The search covers 9 crystals that contain molybdenum, and ends when a candidate with a mean nearest-neighbour distance of 2.18 Å, within 0.02 Å, is found. Each optB88-vdW calculation is done in CP2K. Known values of mean atomic mass for the candidates are as follows.

| candidate | structure | mean atomic mass (u) |
|---|---|---|
| Zr3NbWMoN6 | Cm | 60.9 |
| TiTaMo | P3m1 | 108.3 |
| WMoSe4 | Pmma | 99.3 |
| TaMoTe2Se2 | P-6m2 | 115.0 |
| WMoTe4 | P-6m2 | 131.7 |
| NbMoN2 | P-6m2 | 54.2 |
| MoTeSe | P3m1 | 100.8 |
| MoC | NiAs type | 54.0 |
| MoSeS | P-3m1 | 69.0 |

For crystals that contain molybdenum, previous results suggest that the mean nearest-neighbour distance is mostly larger when the mean atomic mass is higher, and the candidates are chosen with this in mind.

Starting with WMoSe4, the result is 2.56 Å.

This is too high, so a crystal with a lower mean atomic mass is tried next: NbMoN2, whose mean atomic mass is 54.2 u. It gives 2.21 Å.

As the result is too high, the search moves to a lower mean atomic mass, choosing MoC (54.0 u). This gives 2.19 Å.

This is the crystal being sought, so the search ends here.